### Finding the thickness of a film with (010) faces that gives ZnCd3Se4 (Cm) a target ionisation energy

For ZnCd3Se4 (Cm) we ask which thickness of a film with (010) faces gives an ionisation energy of 5.922 eV within 0.009 eV. The answer comes from a series of PBEsol calculations carried out in Quantum ESPRESSO. Our choice is restricted to 4.2, 6.3, 8.4 and 10.5 Å, because these are the only settings at which a run can be done.

The first run, at 6.3 Å, gives 5.839 eV. The value is below the target, but one run does not show the direction. So we try 4.2 Å, which gives 5.924 eV. This is close enough to 5.922 eV, so the search is complete after two runs.